We seek the share of Al replaced by Sn at which Ti2AlC (P6_3/mmc) has a lattice parameter a of 3.085 Å, to within 0.001 Å. The lattice parameter a is calculated with r2SCAN using the unnamed plane-wave code. Consider only 0, 5.56, 12.5 and 25 %, since runs at any other setting are not possible here.

We begin at 12.5 % and obtain 3.066 Å. Too low. To learn which way to move, a second run follows at 25 %, giving 3.084 Å. This lies within the tolerance, and the search ends.